Screening crystals of three elements for a chosen longitudinal speed of sound

Among 8 crystals of three elements, we seek one whose longitudinal speed of sound is 4.5 km/s, to within 0.1 km/s. Each candidate is calculated in turn with r2SCAN+D3(BJ)-ATM, using the unnamed plane-wave code. Earlier work has established the volume per atom of all candidates. The values are as follows.

\begin{tabular}{lrr}
\hline
candidate & structure & volume per atom (Å³) \\
\hline
In4SbAs3 & P-43m & 29.768 \\
In4SbN3 & P-43m & 19.419 \\
Hf3MoN4 & Cmmm & 11.209 \\
In4SbP3 & P-43m & 27.628 \\
TiAl2Ag & P4/mmm & 15.915 \\
Ge3Sn3N8 & R-3m & 11.445 \\
GaAlAs2 & P-4m2 & 22.576 \\
ScAlO3 & R3c & 9.687 \\
\hline
\end{tabular}

Earlier results for crystals of three elements show that those with a larger volume per atom mostly have a lower longitudinal speed of sound. This guides the choice of the next candidate. For TiAl2Ag, the first candidate, the longitudinal speed of sound is found to be 6.0 km/s. Too high a value calls for a larger volume per atom. The next candidate is GaAlAs2, at 22.576 Å³, and it yields 5.5 km/s. This is too high, so a crystal with a larger volume per atom is taken next: In4SbP3, with a volume per atom of 27.628 Å³. It gives 4.5 km/s. This crystal is therefore the one sought, and the search ends here.